Search among films that contain germanium for a crystal with a given work function

This search looked for a crystal among 8 films that contain germanium whose work function was 4.897 eV to within 0.070 eV. Each candidate was calculated separately with PBEsol in GPAW 26.7.0. Values of mean nearest-neighbour distance for each candidate, taken from earlier calculations, were as follows.

| candidate | crystal structure | film | mean nearest-neighbour distance (Å) |
|---|---|---|---|
| BaGe3(10-11) | P6_3/mmc | 7.7 Å | 2.790 |
| Ba2Ni5Ge4(100) | C2/m | 5.4 Å | 2.458 |
| NiPdSiGe(010) | P2_1/m | 6.9 Å | 2.302 |
| Ge2SnPb(100) | Pmn2_1 | 8.8 Å | 2.674 |
| Pt2SiGe(001) | P2_1/c | 3.7 Å | 2.445 |
| Si5Ge4C(100) | Imm2 | 7.5 Å | 2.186 |
| TiMoSi2Ge2(100) | C2 | 8.4 Å | 2.544 |
| Ba5Ca2Mg3Ge5(100) | – | 12 Å, Ca at the surface | 2.949 |

For films that contain germanium, earlier results indicated that work function mostly fell as mean nearest-neighbour distance rose, with a larger mean nearest-neighbour distance giving a smaller work function. Candidates were chosen accordingly. For the first candidate, BaGe3(10-11), the calculated work function was 3.755 eV. The result was below the target, so the next candidate had a smaller mean nearest-neighbour distance. This was Pt2SiGe(001) (2.445 Å), which gave 4.936 eV. Its result lay close enough to the target of 4.897 eV, so this was the crystal that was looked for.